Which of 11 crystals that contain titanium has a density of 4.15 g/cm³, within 0.30 g/cm³? We calculate the density with rev-vdW-DF2 in CP2K, one candidate after another. The table below lists the known mean atomic mass of every candidate.

```json
[
  {"candidate": "TiWSi4", "structure": "F222", "mean atomic mass (u)": 57.34},
  {"candidate": "TiNbN2", "structure": "I4_1/amd", "mean atomic mass (u)": 42.20},
  {"candidate": "TiNbAl6", "structure": "C2/m", "mean atomic mass (u)": 37.83},
  {"candidate": "TiO2", "structure": "I4_1/amd", "mean atomic mass (u)": 26.62},
  {"candidate": "TiTaWN3", "structure": "Pm", "mean atomic mass (u)": 75.78},
  {"candidate": "TiTa", "structure": "Cmmm", "mean atomic mass (u)": 114.41},
  {"candidate": "TiNbSi", "structure": "P-62m", "mean atomic mass (u)": 56.29},
  {"candidate": "TiGeO3", "structure": "R-3", "mean atomic mass (u)": 33.70},
  {"candidate": "SrTiO3", "structure": "Imma", "mean atomic mass (u)": 36.70},
  {"candidate": "TiGeSb", "structure": "P4/nmm", "mean atomic mass (u)": 80.75},
  {"candidate": "TiCoSb", "structure": "half-Heusler", "mean atomic mass (u)": 76.19}
]
```

Earlier results for crystals that contain titanium show that those with a higher mean atomic mass mostly have a higher density. This guides the choice of candidates. Our first calculation, for TiNbN2, gives a density of 6.86 g/cm³. The value exceeds the target, so we move to TiO2, whose mean atomic mass of 26.62 u is lower. It gives 3.83 g/cm³. A straight line through the last two results crosses the target at a mean atomic mass near 28.27 u. We therefore calculate TiGeO3, whose mean atomic mass of 33.70 u is closest, and get 3.93 g/cm³. This crystal meets the target of 4.15 g/cm³, and the search stops.